We want to find the share of V replaced by Ta at which V (bcc) has a Poisson's ratio of 0.3838, to within 0.0030. The calculations use PBEsol in VASP. Only the settings 25, 50, 75 and 100 % can actually be computed here.

Starting at 100 %, we obtain 0.3527. We started at the edge of the range and landed too low. From here the search can only go one way, so we try 75 %. This gives 0.3720. From a linear estimate, the target should lie near 60 %. The closest setting available is 50 %, giving 0.3832. The run at 50 % gives 0.3832, close enough to 0.3838, and we stop after three runs.